**Solution: choosing the biaxial strain in the (100) plane that gives SrCaTiSnO6 (I-4) its wanted density**

Problem: at which biaxial strain in the (100) plane does the density of SrCaTiSnO6 (I-4) reach 5.197 g/cm³, within 0.005 g/cm³? Calculations with PET-OMat-S in UPET 0.3.1 answer this. Runs can be done only at -1.5, -1, -0.5 and 0 %.

To begin, −1.5 % is tried, giving 5.231 g/cm³. Next step: −0.5 %, chosen because the value is too high and stretching a crystal usually lowers its density. This run gives 5.168 g/cm³. Drawing a straight line through the last two results puts the target at about −0.96 %, so −1 % is run next and gives 5.199 g/cm³. This is within the tolerance, so the search ends here.